Finding the strain along [0001] under uniaxial stress that gives AlGaSbAs (R3m) the wanted mean nearest-neighbour distance

At which strain along [0001] under uniaxial stress does AlGaSbAs (R3m) have a mean nearest-neighbour distance of 2.5461 Å? We accept a deviation of 0.0006 Å. The calculations use PBE in VASP. Pick the setting from this list: 0, +0.5, +1 and +1.5 %. Other values cannot be run.

The first run is at 0 %. It gives 2.5426 Å.

With +1 % we get 2.5503 Å. We chose this setting because the last value was too low and stretching a crystal usually moves its atoms apart.

A straight line through the last two points crosses the target near +0.45 %. The closest setting we can run is +0.5 %. It gives 2.5464 Å.

We are close enough to 2.5461 Å now, so we stop. In total we made three runs.